The goal is a basal-plane product of resistivity and mean free path of 18.39 ×10⁻¹⁶ Ω m² for Ti2Ag (I4/mmm), give or take 0.20 ×10⁻¹⁶ Ω m². The question is what biaxial strain in the (001) plane gets there. We use PBEsol calculations in GPAW 26.7.0 to find out. Runs were possible at a fixed set of settings only. These were -1.5, 0, +1.5 and +3 %.

We start at 0 %. The result is 16.39 ×10⁻¹⁶ Ω m².
That is too low. One run does not show which way to go, so we try +3 %. It gives 18.92 ×10⁻¹⁶ Ω m².
The target lies between the results at 0 % and +3 %. So we try +1.5 %, which lies in between. It gives 18.09 ×10⁻¹⁶ Ω m².
Between +1.5 % and +3 % there are no other settings to try. Their results fall on either side of 18.39 ×10⁻¹⁶ Ω m², but neither is close enough. The nearer one is +1.5 %, which gives 18.09 ×10⁻¹⁶ Ω m². A straight line between the two results crosses the target at about +2.0 %.